## Finding a target substitution energy among germanium-doped crystals that contain phosphorus

Among 12 germanium-doped crystals that contain phosphorus, we look for a substitution energy of 0.540 eV, to within 0.040 eV, running PET-OMat-S in UPET for one candidate after another.

Earlier calculations give the change in volume per atom of each candidate:

| candidate | crystal structure | defect | change in volume (%) |
|---|---|---|---|
| Ga5As4P | Cm | Ge-doped, cell of 50 atoms | 0.065 |
| Al3GaSb2AsP | Pm | Ge-doped, cell of 32 atoms | −1.311 |
| Al2Ga4As3P3 | P3m1 | Ge-doped, cell of 36 atoms | 0.919 |
| Al2In2SbP3 | Pm | Ge-doped, cell of 32 atoms | 1.030 |
| In2SbP | P3m1 | Ge-doped, cell of 36 atoms | −1.309 |
| AlGaPN | P3m1 | Ge-doped, cell of 36 atoms | 0.555 |
| Al2PN | R3m | Ge-doped, cell of 28 atoms | 0.117 |
| Al4SbAs2P | R3m | Ge-doped, cell of 32 atoms | −1.597 |
| Al7As4P3 | C2 | Ge-doped, cell of 28 atoms | 0.017 |
| GaIn2P3 | I-4m2 | Ge-doped, −1% biaxial strain in the (001) plane, cell of 30 atoms | 0.164 |
| Al7Sb3As2P2 | R3m | Ge-doped, cell of 42 atoms | 0.363 |
| Hf2Ru2AsP | P-6 | Ge-doped, cell of 36 atoms | 0.086 |

For germanium-doped crystals that contain phosphorus, a larger change in volume per atom has mostly gone with a higher substitution energy in earlier results. The choice is guided by that.

The first candidate is Ge-doped Al7As4P3, and its substitution energy comes out as 1.462 eV. Too high. Turning to a smaller change in volume per atom, the next candidate is Ge-doped Al4SbAs2P (−1.597 %), which gives 0.356 eV. Drawing a straight line through the last two points suggests a change in volume per atom of roughly −1.328 %, so Ge-doped Al3GaSb2AsP (−1.311 %) is next. It gives 0.572 eV. That matches the target of 0.540 eV, so this is the crystal the search was looking for. Total: three runs.